# The biaxial strain in the (001) plane that gives MgZn2Te2Se (Imm2) a chosen volume per atom

For MgZn2Te2Se (Imm2), the volume per atom depends on biaxial strain in the (001) plane. The aim is a value of 27.36 Å³, within 0.03 Å³. The calculations are done with PBEsol in VASP 6.6.1. The settings at which a calculation may be performed are restricted to -2.4, -1.6, -0.8 and 0 %.

At 0 %, the first run yields 27.53 Å³.

So far the result was too high. It is known that stretching a crystal usually gives it more volume. That pointed to −1.6 % as the next setting. The run gave 27.17 Å³.

A straight line through the last two runs reaches the target at about −0.76 %. The nearest available setting is −0.8 %. It gives 27.35 Å³.

This result is within the tolerance. In total the search used three runs.